**Finding the biaxial strain in the (001) plane at which Hf2TiVN4 (P2/m) reaches a given mean nearest-neighbour distance**

Using PBE in the unnamed code, we search for the biaxial strain in the (001) plane at which the mean nearest-neighbour distance of Hf2TiVN4 (P2/m) lies within 0.0010 Å of 2.1747 Å. The setting cannot be varied freely here, because results can be obtained at -2.4, -1.6, -0.8 and 0 % and at no other values.

We begin at 0 % and obtain 2.1826 Å. So far the value is too high. Since stretching a crystal usually moves its atoms apart, the next setting should lie on the side that corrects this, and we therefore try -1.6 %, which gives 2.1671 Å. Drawing a straight line through the last two results, we expect the target near -0.82 %. We therefore run at -0.8 %, the closest setting available, and obtain 2.1748 Å. That is close enough to 2.1747 Å to meet the tolerance, and the search is therefore finished.